Search among crystals of space group P3m1 for a set Fermi velocity

Among 11 crystals of space group P3m1, we look for a Fermi velocity of 2.977 ×10⁵ m/s within 0.060 ×10⁵ m/s, calculating one candidate after another with rSCAN in VASP 6.6.1. The table lists the mean nearest-neighbour distance for each candidate, taken from earlier calculations.

| candidate | mean nearest-neighbour distance (Å) |
|---|---|
| NbRuCN | 2.094 |
| NbMoSiC | 2.304 |
| TaSn2B | 2.429 |
| AlWN2 | 1.890 |
| HfWCN | 2.211 |
| NbWCN | 2.202 |
| ZrHfCN | 2.321 |
| AlMoN2 | 1.902 |
| NbCrCN | 2.103 |
| CaGeCO | 2.049 |
| NbMoCN | 2.204 |

Among crystals of space group P3m1, a larger mean nearest-neighbour distance has mostly gone with a higher Fermi velocity in earlier results, and the search uses this as a guide.

The first candidate is CaGeCO, and its Fermi velocity comes out as 1.716 ×10⁵ m/s. The value is short of the target, so we pick ZrHfCN, whose mean nearest-neighbour distance is larger at 2.321 Å. The calculation gives 4.474 ×10⁵ m/s. From the last two results, a linear estimate points to a mean nearest-neighbour distance of roughly 2.173 Å. Among those left, NbWCN is closest with 2.202 Å. It returns 3.904 ×10⁵ m/s. Too high. The next choice is NbRuCN, whose mean nearest-neighbour distance of 2.094 Å is smaller, and its result is 2.997 ×10⁵ m/s. With this, the crystal that was looked for is found.